Finding the share of Br replaced by Cl that gives MgBr2 (CdI2 type) a wanted band gap

We want the band gap of MgBr2 (CdI2 type) to come to 4.543 eV, within 0.060 eV, by changing the share of Br replaced by Cl. Calculations with RPBE+D3 in GPAW show when it does. All structures had first been relaxed with a separate method, PBE+D3(BJ). Keep in mind that runs can be done at 0, 25, 75 and 100 % and nowhere in between.

At 25 %, the first result is 4.785 eV.

The result lies above the target. A second run at 0 % shows which way to go: it gives 4.571 eV.

This is within the tolerance, so the search stops here.